# Search over biaxial strain in the (001) plane for a chosen mean nearest-neighbour distance of AlAs (zinc blende)

Which biaxial strain in the (001) plane gives AlAs (zinc blende) a mean nearest-neighbour distance of 2.4649 Å, within 0.0008 Å? Each run is a WC calculation in GPAW. The available settings are -1, -0.5, 0, +0.5 and +1 %, and no runs can be made at other values.

The first run, at -1 %, gives 2.4526 Å.

So far the result is too low. Because stretching a crystal usually moves its atoms apart, the search moves to -0.5 %. The result there is 2.4566 Å.

Drawing a straight line through the last two results gives about +0.54 %. +0.5 % is the nearest setting and yields 2.4647 Å.

That lies close enough to the target of 2.4649 Å, and the search stops here after three runs.

Each run from the text above is listed below in the sequence in which it was done.

```
strain (%)  mean nearest-neighbour distance (Å)
-1                                       2.4526
-0.5                                     2.4566
0.5                                      2.4647
```